Screening crystals of space group I-4m2 for a chosen formation energy

The question is which of 13 crystals of space group I-4m2 has a formation energy of −0.9184 eV/atom within 0.0500 eV/atom. To answer it, we calculate the formation energy with PBEsol in Quantum ESPRESSO, taking the candidates one by one. Earlier calculations provide the mean nearest-neighbour distance for each of the candidates, and we collect these values in the table that follows.

| candidate | mean nearest-neighbour distance (Å) |
|---|---|
| BaCaCu4O4 | 1.9457 |
| Sc2GeS4 | 2.5340 |
| HfPtRuSi2 | 2.4548 |
| Al3Sb2P | 2.5357 |
| Y2AsPS8 | 2.2283 |
| BeCd2Te2Se | 2.5593 |
| Sc2GeTe4 | 2.8816 |
| ZnPb2SeS2 | 2.6047 |
| Al3Ga5N8 | 1.9100 |
| CoNiPt2 | 2.6079 |
| Al2InP3 | 2.3997 |
| Zn7Se2S5 | 2.3407 |
| Ga3SbP2 | 2.4217 |

Within crystals of space group I-4m2, earlier results show that a higher formation energy is mostly found together with a larger mean nearest-neighbour distance, and we let this guide the choice. Our first choice is ZnPb2SeS2, for which we obtain −0.3881 eV/atom. This is too high, so a crystal with a smaller mean nearest-neighbour distance is chosen next: Y2AsPS8, with a mean nearest-neighbour distance of 2.2283 Å. It gives −0.9146 eV/atom. This crystal thus meets the target of −0.9184 eV/atom within the tolerance, and the search is complete after two runs.